Which biaxial strain in the (110) plane brings the minimum optical phonon frequency of Li2O (antifluorite) to 434.6 cm⁻¹, within 3.0 cm⁻¹? Calculations with r2SCAN+D3(BJ)-ATM in the unnamed plane-wave code can answer this. Please keep in mind that only 0, +0.8, +1.6 and +2.4 % can be computed. Intermediate settings are not accessible.

At 0 %, the calculation gives 474.9 cm⁻¹.

With the first run at the end of the available range giving a value that is too high, all remaining settings lie on one side of it. Of these, +0.8 % is tried next and gives 454.0 cm⁻¹.

Drawing a straight line through the two most recent points puts the target near +1.54 %, so the next run is at +1.6 %, the closest setting available, and it yields 433.3 cm⁻¹.

With the result inside the tolerance, the search stops at this point.